Objective: one of 11 crystals of space group P2_1/c with a density of 7.281 g/cm³, to within 0.100 g/cm³. Method: PBE in SIESTA 5.4.2, one candidate per run.

The mean atomic mass of each candidate is known beforehand and listed below.

| candidate | mean atomic mass (u) |
|---|---|
| LiScN2Cl2 | 25 |
| MgGeN2 | 31 |
| HfVO4 | 49 |
| HfWO4 | 71 |
| BaPO3 | 43 |
| RuAs4 | 80 |
| PbS2O5 | 44 |
| SrMgO4 | 29 |
| ZnSb4 | 110 |
| TiO2 | 27 |
| La2ScInO6 | 53 |

Among crystals of space group P2_1/c, previous calculations indicate that those with a higher mean atomic mass mostly have a higher density, which is used to select the next candidate.

1. The first calculation, for HfWO4, yields 9.711 g/cm³.
2. This is above the target, so the next candidate has a lower mean atomic mass: BaPO3, with a mean atomic mass of 43 u. It gives 4.002 g/cm³.
3. Assuming a straight line through the last two results, the target lies at a mean atomic mass of about 59 u. La2ScInO6 (53 u) is closest and yields 6.285 g/cm³.

Over three runs, the search yields no match. A mean atomic mass between 53 u and 71 u is indicated for the sought crystal by the data obtained and by the search rule. Among the untried candidates, none lies within these bounds. La2ScInO6 gives the closest result, 6.285 g/cm³.